Calculations with PBE in Quantum ESPRESSO serve to determine the strain along [100] under uniaxial stress at which Ba2ZrTaO6 (P4/mmm) reaches a transverse strain of 0.211 %, within 0.040 %. Calculations can be carried out only at the following settings: -2, -1, +1 and +2 %.

A first run at +2 % yields -0.433 %. It is known that a crystal that is stretched in one direction usually shrinks across it. With the current value too low, the search moves to +1 %, and the run returns -0.217 %. A straight line through the last two runs reaches the target at about -1.0 %. The nearest available setting is -1 %, which gives 0.230 %. The search is complete, since this value is within the tolerance.